## Finding the thickness of a film with (110) faces at which K2O (antifluorite) reaches a target band gap

The task is to tune the thickness of a film with (110) faces for K2O (antifluorite) until its band gap is 1.400 eV, give or take 0.008 eV. Each run is an r2SCAN calculation in VASP 6.6.1. The available settings are 4.5, 6.7, 9 and 11.2 Å. No other values can be run.

The search begins at 4.5 Å, where the value is 1.207 eV. As the first run was made at an end of the range and fell short, there is just one direction left to explore. Trying 6.7 Å gives 1.305 eV. The direction is right, so we keep going. At 9 Å, the result is 1.394 eV. This meets the target of 1.400 eV. The search took three runs.